We calculate the ionisation energy of 8 single layers that contain tellurium with HSE06 in VASP, one candidate at a time, until one comes within 0.020 eV of 5.332 eV. We started from structures that had been relaxed with PBEsol.

Each candidate's band gap is known from previous calculations and is listed below.

```
candidate  band gap (eV)
CuTe2I               1.8
PbSb2Te4             1.1
CuTe2Br              1.9
Pt3Te2Se4            1.6
Sc2SnTe4             1.0
CuTe2Cl              1.9
MnBiSbTe4            1.1
BiAsTe2Se            0.9
```

In earlier results for single layers that contain tellurium, the ionisation energy was mostly higher where the band gap was larger. We use that to pick the next candidate. We start with Pt3Te2Se4, which gives 5.723 eV. The result is above the target. Next is PbSb2Te4, whose band gap is smaller at 1.1 eV, and it comes out at 5.329 eV. This crystal meets the target within the tolerance. The search took two runs in total.